I wanted one of 12 crystals that contain niobium with a Debye temperature of 307 K, within 20 K. The candidates were calculated one by one with PET-OMAD-S in UPET. For each candidate, the volume per atom is already available from earlier calculations:

| candidate | structure | volume per atom (Å³) |
|---|---|---|
| ZrNb7N8 | Cmmm | 10.641 |
| TiNbSi2Ge2 | F222 | 14.912 |
| TaNbTe8 | P422 | 28.767 |
| TiNbMo2 | Cmmm | 15.844 |
| TaNb4VN6 | Amm2 | 10.123 |
| NbWC | P3m1 | 13.002 |
| TaNbAl6 | Amm2 | 15.614 |
| TaNb | P4/nmm | 17.602 |
| NbW2 | cubic Laves | 17.104 |
| TaNb3BiAsP2 | Pm | 17.663 |
| TaNbBiAs | Imm2 | 19.727 |
| NbWMo2 | F-43m | 15.897 |

Looking at earlier results for crystals that contain niobium, those with a larger volume per atom tend to have a lower Debye temperature. I used that to pick candidates. I started with NbWC, which gives 399 K. That's above the target. Next is TiNbMo2, whose volume per atom is larger at 15.844 Å³, and it gives 315 K. This crystal fits 307 K, which means the search is over after two runs.